## Screening crystals that contain sulfur by band gap

Which of 10 crystals that contain sulfur has a band gap of 1.6 eV, within 0.1 eV? The band gap is calculated with AM05 in Elk 10.4.9, one candidate at a time. The geometries used here were relaxed with r2SCAN in an earlier step. The table lists the known mean atomic mass of each candidate.

| candidate | structure | mean atomic mass (u) |
|---|---|---|
| Ag6AsPS6 | R3 | 68 |
| PbS2 | I4/mcm | 90 |
| CdS | wurtzite | 72 |
| Sr2SeS | P4/mmm | 72 |
| ZnCdSeS | Pmm2 | 72 |
| HfS | NiAs type | 105 |
| Ca2MgS3 | P-3m1 | 33 |
| ZrTiSn2S8 | C2/m | 53 |
| MgS | rock salt | 28 |
| MgCdSeS | Pmm2 | 62 |

Earlier results for crystals that contain sulfur show that a higher mean atomic mass mostly goes with a smaller band gap. This guides the choice.

The first run, on Ca2MgS3, yields 2.4 eV. Since the result lies above the target, MgCdSeS comes next, with a higher mean atomic mass of 62 u. Its value is 1.6 eV. After two runs, MgCdSeS gives 1.6 eV, meeting the target.